**Which share of Ga replaced by Tl gives GaCuSe2 (I-42d) the wanted maximum gap near the Fermi level**

I looked for the share of Ga replaced by Tl that brings the maximum gap near the Fermi level of GaCuSe2 (I-42d) to 1.348 eV, within 0.030 eV, using N12-SX in VASP and trying one setting after another. Before these calculations, the structures were relaxed with r2SCAN. I should add that I can only run the calculations at 0, 6.25, 10 and 25 % and at nothing in between.

I started at 25 % and got 0.779 eV. Since the starting run sat at the extreme end of the range and its result was already too low, the search could only move the other way. I tried 6.25 % next and got 1.191 eV. The change was in the right direction, only too small, so I moved further to 0 %. That gave 1.348 eV. Since this lies within the tolerance, the search was complete after three runs.